The search covers 16 films that contain sodium. Target: a surface energy of 0.783 J/m², within 0.030 J/m². Each run is one SevenNet-l3i5 calculation in SevenNet 0.13.0 for one candidate. The table lists the mean nearest-neighbour distance for each candidate. These values come from earlier calculations.

| candidate | crystal structure | film | mean nearest-neighbour distance (Å) |
|---|---|---|---|
| NaS(11-20) | P6_3/mmc | 11.3 Å | 2.4841 |
| NaFe2Sb2(100) | I4/mmm | 5.2 Å | 2.6486 |
| Na4SeS(101) | P4/mmm | 11.5 Å | 2.8792 |
| Na3LiS4(11-20) | P-6m2 | 8.6 Å | 2.4267 |
| NaNiO2(100) | C2/m | 5.0 Å | 1.9834 |
| Rb2NaCoF6(110) | Fm-3m | 6.1 Å | 2.0869 |
| Na3N(11-20) | P6/mmm | 8.9 Å | 2.3873 |
| Na2ZnGeO4(010) | C2/m | 7.6 Å | 1.9959 |
| CsNaAu2(110) | P4/mmm | 8.3 Å | 3.1839 |
| NaBi(101) | P4/mmm | 16.9 Å | 3.2863 |
| Na2GaCoO4(010) | C2/m | 4.4 Å | 1.9835 |
| NaSnS2(11-20) | R-3m | 5.8 Å | 2.6646 |
| NaMgSb(001) | P4/nmm | 7.6 Å | 3.0968 |
| NaCuSe(100) | P4/nmm | 4.0 Å | 2.5562 |
| NaAlGe(100) | P4/nmm | 6.2 Å | 2.7228 |
| KNaF2(11-20) | R-3m | 5.2 Å | 2.3805 |

In films that contain sodium, mean nearest-neighbour distance and surface energy mostly move in opposite directions: a larger mean nearest-neighbour distance goes with a lower surface energy. Earlier results show this, and we use it here. The search begins with CsNaAu2(110), which gives 0.154 J/m². Too low. We move to a smaller mean nearest-neighbour distance and pick KNaF2(11-20), whose mean nearest-neighbour distance is 2.3805 Å. This gives 0.458 J/m². Since the result is too low, we choose a crystal with a smaller mean nearest-neighbour distance. This is NaNiO2(100), at 1.9834 Å. Its result is 1.089 J/m². A straight line through the last two results reaches the target at a mean nearest-neighbour distance near 2.1760 Å. The closest candidate still left is Rb2NaCoF6(110) (2.0869 Å), which gives 0.443 J/m². A straight line through the last two results puts the target at a mean nearest-neighbour distance of about 2.0324 Å. Of the remaining candidates, Na2ZnGeO4(010) comes nearest (1.9959 Å). It gives 0.777 J/m². That matches the target. The search stops here.